Which of 8 silver-doped crystals reaches a substitution energy of 6.160 eV within 0.200 eV? We answer this by calculating each candidate in turn with PBEsol in VASP. Earlier calculations give the distance to the site's neighbours of each candidate, as the table lists.

| candidate | crystal structure | defect | mean distance to neighbours (Å) |
|---|---|---|---|
| NaI | rock salt | Ag-doped, cell of 32 atoms | 3.066 |
| Hg2TeS | P3m1 | Ag-doped, cell of 36 atoms | 2.632 |
| Mg3Sb2 | P-3m1 | Ag-doped, cell of 30 atoms | 2.889 |
| Mg2Al5 | I4/mmm | Ag-doped, cell of 35 atoms | 2.917 |
| Na2Ta4O11 | R-3c | Ag-doped, cell of 34 atoms | 2.625 |
| Si3GeO8 | Immm | Ag-doped, cell of 36 atoms | 1.994 |
| InAuTe2 | R3m | Ag-doped, cell of 28 atoms | 2.725 |
| NiPtSi2 | P4mm | Ag-doped, cell of 32 atoms | 2.567 |

The choice follows a trend in earlier results for silver-doped crystals: a larger distance to the site's neighbours usually comes with a lower substitution energy.

The first candidate is Ag-doped Hg2TeS, and its substitution energy comes out as 0.288 eV. The result falls short of the target. We therefore pick Ag-doped NiPtSi2, whose distance to the site's neighbours is smaller at 2.567 Å, and obtain 2.326 eV. Too low. The next candidate, Ag-doped Si3GeO8, has a smaller distance to the site's neighbours (1.994 Å) and yields 10.317 eV. After three runs, the search ends without a match. The results so far and the search rule place the distance to the site's neighbours of the wanted crystal between 1.994 Å and 2.567 Å, yet none of the untried candidates falls in that range. The closest result belongs to Ag-doped NiPtSi2, at 2.326 eV.